Which of these 11 crystals of space group R-3m reaches an effective hole mass of 0.33 mₑ (within 0.07 mₑ)? We check one candidate after another with PBEsol calculations in VASP 6.6.1.

For each candidate, the band gap is already known from earlier calculations:

\begin{tabular}{lr}
\hline
candidate & band gap (eV) \\
\hline
NaInSe2 & 1.01 \\
KN3 & 4.32 \\
KLuS2 & 2.10 \\
YSb5O12 & 3.12 \\
CaPbF4 & 4.48 \\
NaYS2 & 2.14 \\
Cs2Sn2O3 & 0.84 \\
Sc4Cu3AgO8 & 2.12 \\
KNa4CuSb2 & 0.61 \\
YSc2Ga2N5 & 0.88 \\
Sc2InB2N5 & 0.42 \\
\hline
\end{tabular}

In earlier results for crystals of space group R-3m, the crystals with a larger effective hole mass were mostly the ones with a larger band gap, so we use the band gap to guide the search. First up is KN3, with an effective hole mass of 2.21 mₑ. The result is above the target, so we move to a smaller band gap and try NaYS2, at 2.14 eV. It gives 0.54 mₑ. From the last two results, a straight line suggests a band gap of about 1.87 eV. Among the remaining crystals, KLuS2 with 2.10 eV is closest. It gives 0.48 mₑ. Too high, so the next candidate should have a smaller band gap. We take YSc2Ga2N5 (0.88 eV) and get 0.62 mₑ. For YSc2Ga2N5, the value went the wrong way despite the rule of thumb. Clearly the band gap does not tell the whole story, but we keep going. To bring the value down, we choose a crystal with a smaller band gap, namely KNa4CuSb2 (0.61 eV). The result is 0.38 mₑ. This is close enough to the target of 0.33 mₑ, so the search ends with this crystal after five runs.